# A crystal with the wanted effective hole mass among crystals that contain indium

Goal: find which of 11 crystals that contain indium has an effective hole mass of 0.35 mₑ, within 0.03 mₑ. We calculate the effective hole mass one candidate at a time with GLLB-SC in GPAW 26.7.0. Before these calculations, another method, PBE, relaxes the crystal structures.

The table lists the minimum direct gap of every candidate, taken from earlier calculations.

```
candidate	minimum direct gap (eV)
Ga3InN4 (Pc)	1.9
Ca3In2N4 (C2/c)	2.1
Al3InAs4 (P-43m)	2.1
InPS4 (I-4)	4.1
AlIn2P3 (P3m1)	2.1
AlIn4P5 (Imm2)	1.8
AlIn3N4 (Pm)	1.0
AlIn2As3 (I-4m2)	0.7
Al5InN6 (P3m1)	2.6
Al2InP3 (P3m1)	3.0
AlGaIn2O6 (R3)	4.0
```

The choice follows a trend from earlier results: in crystals that contain indium, the minimum direct gap and effective hole mass mostly rise together, so a larger minimum direct gap points to a larger effective hole mass.

The calculation for Al3InAs4, our first pick, gives 0.25 mₑ. That is too low, so we move to a crystal with a larger minimum direct gap: Al2InP3, at 3.0 eV. It gives 0.35 mₑ. This crystal is the one the search looks for, so it stops here.